Goal: the pressure where Al2Co (P-3m1)'s lattice parameter a comes to 2.7563 Å, within 0.0030 Å. Calculations are done with PBEsol in VASP. We can run the calculation at 0, 2, 4 and 8 GPa only.

At 4 GPa, the first run gives 2.7282 Å. The result is too low. Recall that pressure usually shortens the lattice parameters. We therefore try 2 GPa and get 2.7426 Å. The last two runs give a straight line. It reaches the target at about 0.1 GPa. We run at 0 GPa, the nearest setting, and get 2.7579 Å. This meets the target 2.7563 Å. No further runs are needed.

The runs are collected in the following table, in the order they were made.

| pressure (GPa) | a (Å) |
|---|---|
| 4 | 2.7282 |
| 2 | 2.7426 |
| 0 | 2.7579 |